Search over pressure for a given mean nearest-neighbour distance of NiPtAsI (P3m1)

The aim is to find the pressure at which the mean nearest-neighbour distance of NiPtAsI (P3m1) reaches 2.5669 Å, within 0.0020 Å. This is determined from PBE calculations in VASP. The available settings are limited to 0, 2, 4, 6 and 8 GPa.

Starting at 0 GPa, the result is 2.5782 Å.

So far the result is too high. It is known that pressure usually brings the atoms closer together. This points to 4 GPa as the next setting, and it gives 2.5545 Å.

A linear estimate based on the last two runs gives roughly 1.9 GPa. The next run uses 2 GPa, nearest to that, and yields 2.5680 Å.

This meets the target within the tolerance. The search ends after three runs.

All runs are summarised below in order of execution.

| pressure (GPa) | mean nearest-neighbour distance (Å) |
|---|---|
| 0 | 2.5782 |
| 4 | 2.5545 |
| 2 | 2.5680 |